## Target pressure of Co (Pm-3m): scan in volume per atom

Target: pressure of Co (Pm-3m) equal to -8 GPa (tolerance 2 GPa). Varied: volume per atom. Method: LDA, the unnamed code. No runs are provided outside the set 10.131, 10.571, 11.452 and 12.333 Å³.

The search starts at 12.333 Å³, which gives -20 GPa. Value so far: too low. Physically, a smaller volume means a higher pressure. The search therefore moves to 10.571 Å³, with the result 10 GPa. A straight line through the last two runs reaches the target at about 11.63 Å³. The nearest available setting is 11.452 Å³, which gives -8 GPa. The result matches -8 GPa within the tolerance. The search ends after three runs.

The following table lists every run described above, in order of execution.

| volume per atom (Å³) | pressure (GPa) |
|---|---|
| 12.333 | -20 |
| 10.571 | 10 |
| 11.452 | -8 |